There are 8 crystals with the cubic Laves structure to choose from. The aim is an elastic constant C44 of 71.30 GPa, within 0.90 GPa. Candidates are calculated one after the other with r2SCAN in GPAW 26.7.0. Each candidate's formation energy is available from earlier calculations. These values appear in the table that follows.

\begin{tabular}{lr}
\hline
candidate & formation energy (eV/atom) \\
\hline
LuAl2 & -0.5542 \\
Au2Bi & 0.0182 \\
SrPt2 & -0.9307 \\
SrPd2 & -0.6684 \\
LaPt2 & -1.1450 \\
LaAl2 & -0.5477 \\
CaPd2 & -0.7191 \\
YAl2 & -0.5995 \\
\hline
\end{tabular}

We draw on earlier results for crystals with the cubic Laves structure. In these, a higher formation energy usually comes with a lower elastic constant C44. The search is guided accordingly.

The starting candidate is SrPd2. The value obtained is 42.79 GPa. The value is too low. A lower formation energy is called for, so LaPt2 comes next (-1.1450 eV/atom). The result is 71.75 GPa. With this result the target is met. The search ends here.